We look for the strain along [1-100] under uniaxial stress that gives Zn2Cd2SeS3 (P3m1) a band gap of 0.628 eV, to within 0.005 eV. Each run is a PBEsol calculation in VASP 6.6.1. Each run must use one of the listed settings. These are 0, +1.2, +2.4 and +3.6 %.

Run one is at 0 %. It yields 0.656 eV. Because the first run sat at the end of the range and came out too high, only one side can be searched. +1.2 % is tried next. It yields 0.627 eV. It meets the tolerance. In total the search took two runs.